For 9 films with (11-20) faces that contain platinum, the question is which one reaches a maximum atomic spin moment of 2.040 μB within 0.080 μB. One candidate after another is calculated with PBEsol, using GPAW. Known from earlier calculations, the density of states near the Fermi level of the candidates is as follows.

| candidate | crystal structure | film | DOS within 0.2 eV of the Fermi level (states/eV per atom) |
|---|---|---|---|
| CrPtTe2(11-20) | P-3m1 | 8.4 Å | 0.711 |
| Ni3Cu2Pt(11-20) | – | 7 Å, Pt at the surface | 1.289 |
| NiPt(11-20) | R-3m | 8.0 Å | 1.659 |
| FePt(11-20) | R-3m | 6.7 Å | 1.013 |
| FeNiPt(11-20) | P3m1 | 4.0 Å | 1.131 |
| FeCoPt(11-20) | P3m1 | 6.6 Å | 1.084 |
| CoPt(11-20) | R-3m | 9.3 Å | 1.231 |
| CoCuPt(11-20) | P3m1 | 5.3 Å | 1.044 |
| CoNiPt(11-20) | P3m1 | 5.2 Å | 1.249 |

Guided by earlier results for films with (11-20) faces that contain platinum, in which a higher density of states near the Fermi level mostly came with a smaller maximum atomic spin moment, the search picks its candidates accordingly. The first candidate is FeNiPt(11-20), with a calculated maximum atomic spin moment of 2.923 μB. Too high a result leads to Ni3Cu2Pt(11-20), a candidate with a higher density of states near the Fermi level (1.289 states/eV per atom). The calculation gives 0.747 μB. The last two results, on a straight line, point to a density of states near the Fermi level near 1.195 states/eV per atom. Among the candidates not yet calculated, CoPt(11-20) (1.231 states/eV per atom) lies nearest and gives 2.016 μB. Since its value falls within the tolerance, this crystal is the one sought.